Which pressure gives Ti2GeSnO8 (P3) a density of 3.13 g/cm³, within 0.03 g/cm³? Runs with MACE-MPA-0 in MACE are carried out until this is settled. Calculations can be carried out only at the following settings: 0, 1.5, 3 and 6 GPa.

A first calculation is made at 0 GPa. The result is 2.50 g/cm³.

It is known that pressure raises the density. With the present value too low, the search therefore continues with 3 GPa, and the result is 2.89 g/cm³.

A linear estimate from the last two runs places the target near 4.8 GPa. We therefore run at 6 GPa, the closest setting available, and obtain 3.12 g/cm³.

Since this is within the tolerance, the search is complete.